**Finding the strain along [010] under uniaxial stress that gives Ge4Se3S (P2_1) the wanted minimum direct gap**

At what strain along [010] under uniaxial stress does the minimum direct gap of Ge4Se3S (P2_1) come to 1.714 eV (within 0.008 eV)? To find out, we ran GLLB-SC calculations in GPAW 26.7.0. We relaxed the structures with rev-vdW-DF2 first and then ran the calculations on them. Runs can only be done at the following settings: -2.4, -1.2, 0, +1.2 and +2.4 %.

At 0 %, the first calculation gives 1.621 eV.

That falls short of the target. To see which way to go we need a second run, at +2.4 %, and it gives 1.712 eV.

The target of 1.714 eV is met within the tolerance, and the search ends here.